Screening crystals of three elements for a target shear modulus

The question was which of 10 crystals of three elements had a shear modulus of 19.55 GPa, within 2.00 GPa. The shear modulus was calculated with MACE-MPA-0 in MACE, one candidate at a time. Values of the volume per atom, known for each candidate from earlier work, are given in the table below.

| candidate | volume per atom (Å³) |
|---|---|
| SiGe5Sb8 (Pm) | 32.126 |
| Lu2BiSb (R-3m) | 29.004 |
| MnRh2Sn (Heusler) | 15.642 |
| Zn2RhRu (Heusler) | 13.889 |
| HfNiSi4 (R-3m) | 15.527 |
| ZrZnF6 (Fm-3m) | 17.163 |
| Ge3Pb2C5 (C2) | 14.282 |
| Ti2CuRu (P4/mmm) | 14.435 |
| CaTaFe4 (F-43m) | 14.596 |
| Mg3ZnO4 (C2/m) | 9.758 |

Previous results had indicated that, among crystals of three elements, a larger volume per atom usually meant a lower shear modulus, and candidates were chosen with this in view.

1. Starting with Ti2CuRu, the calculation gave 55.43 GPa.
2. This was too high, so a crystal with a larger volume per atom was taken next: Lu2BiSb, whose volume per atom was 29.004 Å³. It gave 32.68 GPa.
3. Since the result was too high, the search moved to SiGe5Sb8, a crystal with a larger volume per atom of 32.126 Å³. Its value was 8.99 GPa.

The search concluded after three runs without identifying the crystal. The interval from 29.004 Å³ to 32.126 Å³ was where its volume per atom should have fallen, as judged from the results and the rule that had directed the search. None of the untried candidates had a value in that range. The closest value recorded was 8.99 GPa, belonging to SiGe5Sb8.